We determine the biaxial strain in its plane at which the maximum zone-centre phonon frequency without LO shift of SnO (single layer) reaches 506 cm⁻¹ to within 2 cm⁻¹, using PBEsol calculations in GPAW 26.7.0. Runs are available exclusively at 0, +1, +2 and +4 %, and no intermediate settings were examined.

At 0 %, the first run returns 526 cm⁻¹. The starting setting lay at the end of the available range and produced a value that was too high. Only settings on one side are thus admissible, and +1 %, tested next, gives 517 cm⁻¹. A straight line through the last two runs reaches the target at approximately +2.2 %. The nearest available setting, +2 %, gives 507 cm⁻¹. As this matches 506 cm⁻¹ within the tolerance, the procedure is complete after three runs.